This section looks for the thickness of a film with (111) faces at which the mean nearest-neighbour distance of LiAl3 (Cu3Au type) comes to 2.8027 Å (to within 0.0006 Å). The calculations use PBEsol in VASP 6.6.1. Only the settings 4.6, 6.9, 9.3 and 11.6 Å are available for calculation.

Starting at 11.6 Å, we obtain 2.8001 Å. With the first run already at an end of the range and its value too low, there was just one direction left to go. Moving that way to 6.9 Å gave 2.8063 Å. The target lies between the results at 6.9 Å and at 11.6 Å, so the next run is at 9.3 Å, between the two. It gives 2.8029 Å. The result falls within the tolerance, so no further runs are needed. In all, three runs were made.